We want to find the pressure that brings the density of HfWSiC (R3m) to 11.9 g/cm³, within 0.1 g/cm³. The density is calculated with PBEsol, using VASP. The available settings are limited to 0, 5, 10 and 20 GPa, and no runs are possible between or beyond them.

At 10 GPa, the first calculation gives 12.5 g/cm³. With the result too high, the choice of the next setting follows from the fact that pressure raises the density. Running 0 GPa gives 11.9 g/cm³. That is within the accepted range of the target, so the search finishes here.